This search looks for the biaxial strain in the (001) plane that gives CoSi2 (fluorite) a density of 5.21 g/cm³, with a tolerance of 0.01 g/cm³. All runs use PBEsol in VASP 6.6.1. The available settings are limited to -4.5, -3, -1.5 and 0 %.

A first calculation at 0 % yields 5.10 g/cm³. It is known that stretching a crystal usually lowers its density. The value so far being too low, -1.5 % was chosen next and gave 5.16 g/cm³. A linear estimate points to roughly -2.7 %, so the next run is at the nearest setting, -3 %. It gives 5.21 g/cm³. The target of 5.21 g/cm³ is met within the tolerance, and the search is complete.

Below, each run appears in the order in which it was made.

| strain (%) | density (g/cm³) |
|---|---|
| 0 | 5.10 |
| -1.5 | 5.16 |
| -3 | 5.21 |